Here the task is to tune the biaxial strain in the (001) plane until the band gap of Sr2TiSnO6 (I4/m) is 2.43 eV, within 0.02 eV. The runs are done with optB88-vdW in SIESTA 5.4.2. The settings you can choose from are -2.4, -1.2, 0, +1.2 and +2.4 %, and nothing in between can be run.

At 0 %, the first calculation gives 2.63 eV. The value lies above the target, and one run alone does not show the direction. So we also calculate at -2.4 % and get 2.83 eV. A straight line through the last two runs reaches the target at about +2.4 %. The nearest available setting is +2.4 %, which gives 2.43 eV. That meets the target of 2.43 eV within the tolerance, and the search ends.